Which pressure brings the mean nearest-neighbour distance of InAgSO (P3m1) to 2.254 Å? We accept anything within 0.002 Å. To find out, we run PBEsol in GPAW. There are runs at 0, 1, 2 and 4 GPa. Those are the only settings we can use.

First try: 0 GPa. That gives 2.293 Å. The value came out too high. What we know is that pressure usually brings the atoms closer together. So 1 GPa is the sensible next step. It gives 2.283 Å. Use the last two points for a linear estimate. That gives about 3.9 GPa. The available setting nearest to it is 4 GPa, with 2.255 Å. That is close enough to the target. The search took three runs.